Question: which pressure brings the Fermi velocity of LiZn (R-3m) to 9.96 ×10⁵ m/s, within 0.01 ×10⁵ m/s? Method: PBE in FLEUR. The geometries used here come from an earlier relaxation with PBEsol. Only 0, 1.5, 3 and 6 GPa can be used as settings.

The first run, at 0 GPa, gives 9.75 ×10⁵ m/s. The first run sat at the edge of the available settings. It came out too low. Settings on only one side are left to try. The run with 1.5 GPa gives 9.82 ×10⁵ m/s. The last change moved the value the right way. Going further, to 3 GPa, gives 9.87 ×10⁵ m/s. A straight line through the last two runs reaches the target at about 5.7 GPa. The nearest available setting is 6 GPa. It gives 9.96 ×10⁵ m/s. The result meets the target within the tolerance. No further runs are needed.